## Looking through crystals that contain selenium for a crystal of the right formation energy

Out of 10 crystals that contain selenium, which one has a formation energy of -0.8532 eV/atom, to within 0.0500 eV/atom? I calculated the candidates one by one with r2SCAN in VASP 6.6.1.

The mean atomic mass is already known for every candidate, as listed below.

| candidate | structure | mean atomic mass (u) |
|---|---|---|
| Ti5SeS3 | Cm | 46.05 |
| Hg4SeS3 | P3m1 | 122.19 |
| Mg5Hg2Te6Se | Imm2 | 97.66 |
| Sn4Te3Se | C2/m | 117.08 |
| Bi2SeSI2 | Pmc2_1 | 130.47 |
| Zn2Pb6Se5S3 | Pm | 116.56 |
| Mg2ZnCd3Se6 | P2/m | 77.09 |
| VCu3Se4 | I-42m | 69.68 |
| Sc2ZnSe4 | spinel | 67.31 |
| CaMg3Se4 | Pm-3m | 53.61 |

Earlier results show that, for crystals that contain selenium, those with a higher mean atomic mass mostly have a higher formation energy. The choice of candidates follows this.

1. Starting with Sc2ZnSe4, the calculated formation energy is -1.6422 eV/atom.
2. Since the result is too low, I moved to a crystal with a higher mean atomic mass, namely Zn2Pb6Se5S3 (116.56 u), which gives -0.6677 eV/atom.
3. From a straight line through the two most recent results, the target should sit at a mean atomic mass of about 107.19 u. The best match left is Mg5Hg2Te6Se at 97.66 u, giving -0.8519 eV/atom.

With this result the crystal counts as a match for -0.8532 eV/atom, and no further candidates need to be checked.